### Matching a target surface energy within a set of films that contain strontium

Which of 10 films that contain strontium has a surface energy of 0.660 J/m², within 0.030 J/m²? To find out, we calculate the surface energy for one candidate after another with PBEsol in Quantum ESPRESSO 7.5. Below is the mean nearest-neighbour distance of every candidate as obtained in earlier calculations.

```
candidate        crystal structure    film  mean nearest-neighbour distance (Å)
SrSb2O6(10-11)               P-31m  10.5 Å                                2.034
Sr2VO4(001)                 I4/mmm   6.3 Å                                2.115
SrBrF(100)                  P4/nmm   4.2 Å                                2.619
SrCaPCl(110)                P4/mmm  15.2 Å                                2.847
SrTe(110)                rock salt  11.7 Å                                3.241
BaSrZrTiO6(100)                I-4   5.7 Å                                2.016
SrLi4N2(110)              I4_1/amd   4.0 Å                                1.984
SrMgO2(001)                   Pnma   5.4 Å                                2.020
SrF2(110)                 fluorite  12.2 Å                                2.437
SrSO3(010)                  P2_1/m   7.9 Å                                1.733
```

The choice is guided by a pattern seen in earlier results for films that contain strontium: a larger mean nearest-neighbour distance mostly comes with a lower surface energy.

1. For SrCaPCl(110), the first candidate, the calculation yields 0.337 J/m².
2. Below target. The next choice is SrF2(110), with a smaller mean nearest-neighbour distance of 2.437 Å. Its result is 0.577 J/m².
3. A straight line through the last two results puts the target at a mean nearest-neighbour distance of about 2.295 Å. Of the remaining candidates, Sr2VO4(001) comes nearest with 2.115 Å, and it gives 0.687 J/m².

Since the result agrees with the target value, 0.660 J/m², within the tolerance, this is the crystal we wanted.